A search over the biaxial strain in the (100) plane for a target mean nearest-neighbour distance of TiNb4N5 (I4/mmm)

The target is a mean nearest-neighbour distance of 2.1487 Å for TiNb4N5 (I4/mmm), with a tolerance of 0.0005 Å. The setting to be varied is the biaxial strain in the (100) plane. All runs use r2SCAN in the unnamed plane-wave code. Calculations are available only at the following settings: -0.5, 0, +0.5 and +1 %.

The first run, at +0.5 %, gives 2.1523 Å. So far the result is too high. It is known that stretching a crystal usually moves its atoms apart. The search therefore moves to -0.5 %. The value there is 2.1456 Å.

On a linear estimate, the target lies at about -0.04 %. The nearest setting we can use is 0 %. There the value is 2.1490 Å. This is within the tolerance. No further run is needed.